## Finding the pressure that gives Ga2BAs3 (P3m1) a chosen density

The target is a density of 5.29 g/cm³ for Ga2BAs3 (P3m1), within 0.01 g/cm³, and the variable to adjust is the pressure. Each run was a calculation with r2SCAN in VASP. The calculations were limited to the settings 0, 0.5, 1 and 1.5 GPa. Any answer therefore refers to one of these values rather than to a point in between.

A first run was made at 0 GPa, and the result is 5.26 g/cm³. It is known that pressure raises the density. As the result up to this point was too low, this pointed towards 1 GPa, which gave 5.32 g/cm³.

A straight line through the last two runs reaches the target at about 0.50 GPa. The nearest available setting is 0.5 GPa, which gives 5.29 g/cm³. This is within the tolerance, so the search ended here.